At what biaxial strain in the (0001) plane does the volume per atom of CdTe (wurtzite) come to 35.4 Å³, within 0.1 Å³? I answered this with PBE calculations in VASP. The calculations were limited to the settings -3, -2, -1 and 0 %. Any answer therefore refers to one of these values rather than to a point in between.

Starting at 0 % gives a value of 36.3 Å³. It is known that stretching a crystal usually gives it more volume. As the result up to this point was too high, this pointed towards -1 %, which gave 35.8 Å³. The last two runs, joined by a straight line, point to about -1.8 %. At -2 %, the closest setting to that, the value is 35.4 Å³. With 35.4 Å³ at -2 %, the target is met, and three runs were needed altogether.